# Matching a target density of states near the Fermi level within films that contain scandium

Using PBEsol in Quantum ESPRESSO, I calculate the density of states near the Fermi level of 10 films that contain scandium one at a time until one reaches 1.30 states/eV per atom within 0.04 states/eV per atom. The table gives the mean nearest-neighbour distance of each candidate, taken from earlier calculations.

| candidate | crystal structure | film | mean nearest-neighbour distance (Å) |
|---|---|---|---|
| MgScPt2(111) | – | 8 Å, Pt at the surface | 2.7312 |
| Sc2CuGeN4(11-20) | P-6m2 | 5.1 Å | 1.9170 |
| ScCd(110) | CsCl type | 7.4 Å | 3.0031 |
| Sc2ZnPb(110) | P4/mmm | 4.9 Å | 2.8180 |
| ScIr3(111) | Cu3Au type | 9.0 Å | 2.7102 |
| ScNb2N3(11-20) | – | 9 Å, Sc at the surface | 2.1413 |
| YSc(11-20) | WC type | 6.9 Å | 3.2180 |
| YSc4N5(110) | I4/mmm | 9.1 Å | 2.1850 |
| Sc5ZrAl3(10-10) | – | 13 Å, Zr at the surface | 2.8412 |
| Sc3CoC4(100) | Immm | 5.1 Å | 1.8146 |

In earlier results for films that contain scandium, the density of states near the Fermi level was mostly higher when the mean nearest-neighbour distance was larger. This guides the search.

For MgScPt2(111), the first candidate, the density of states near the Fermi level comes out as 0.82 states/eV per atom.

Since this falls short, the next candidate should have a larger mean nearest-neighbour distance. I choose YSc(11-20), at 3.2180 Å, and get 1.83 states/eV per atom.

A linear estimate from the last two results gives a mean nearest-neighbour distance of roughly 2.9626 Å. The closest remaining candidate is ScCd(110) (3.0031 Å), which yields 1.28 states/eV per atom.

With this crystal the search is complete after three runs.